The aim is the biaxial strain in the (010) plane giving LaSc3O6 (Imm2) a mean nearest-neighbour distance of 2.0941 Å, within 0.0010 Å, found by r2SCAN calculations in VASP. Results are available solely for -1, -0.5, 0, +0.5 and +1 %.

The search starts at +0.5 %, with 2.1010 Å. The value so far is too high. Since stretching a crystal usually moves its atoms apart, the next run uses 0 %, which gives 2.0947 Å. This meets the target within the tolerance and concludes the search.